## The biaxial strain in the (001) plane at which La2Lu2N3F3 (Pm) reaches a target mean nearest-neighbour distance

The question is which biaxial strain in the (001) plane gives La2Lu2N3F3 (Pm) a mean nearest-neighbour distance of 2.2937 Å, within 0.0010 Å. It is answered by calculations with PBEsol, carried out in VASP. Calculations are available only at the following settings: -2, -1, 0, +1 and +2 %.

The first run, at 0 %, gives 2.2902 Å. As the result to date is too low, and because stretching a crystal usually moves its atoms apart, the search moves to +1 %. This gives 2.2974 Å. Between the adjacent settings 0 % and +1 % the result passes through the target of 2.2937 Å, but neither value is within the tolerance, so no setting is found. Of the two, 0 % comes closest, at 2.2902 Å. By linear interpolation the target corresponds to approximately +0.5 %.